The aim of this search is to find which of 9 crystals of space group I-42d that contain phosphorus has a minimum direct gap of 1.70 eV, within 0.04 eV. The minimum direct gap is calculated for one candidate at a time with HSE06 in VASP. Earlier calculations give the following values of the formation energy for the candidates.

```
candidate  formation energy (eV/atom)
CuPN2                          -0.328
ZnSnP2                         -0.250
CdSiP2                         -0.266
CdGeP2                         -0.154
ZnGeP2                         -0.270
ZnPbP2                         -0.040
MgGeP2                         -0.376
MgPbP2                         -0.163
MgSiP2                         -0.494
```

The choice among the candidates draws on earlier results for crystals of space group I-42d that contain phosphorus, in which those with a higher formation energy mostly have a smaller minimum direct gap.

The search started from ZnPbP2, for which the calculated minimum direct gap is 0.57 eV. The result lies below the target. Accordingly, ZnSnP2 was selected, whose formation energy of -0.250 eV/atom is lower. Its calculation yielded 1.71 eV. This crystal meets the requirement, and the search is accordingly closed.